Using r2SCAN+rVV10 in the unnamed code, we look for the isotropic strain that brings the pressure of SnO (litharge) to 1.3 GPa, with a tolerance of 0.1 GPa. The available settings are limited to -5.8, -0.8, -0.62, +1.97 and +2.51 %.

Our first try is at −0.62 %, which gives 1.0 GPa.

Our current value is too low, and compressing the lattice raises the pressure. The search therefore moves to −5.8 %, which gives 14.1 GPa.

Drawing a straight line through the last two results, we expect the target near −0.74 %. We take the closest available setting, −0.8 %, and get 1.3 GPa.

The result is close enough to the target, so we are done after three runs.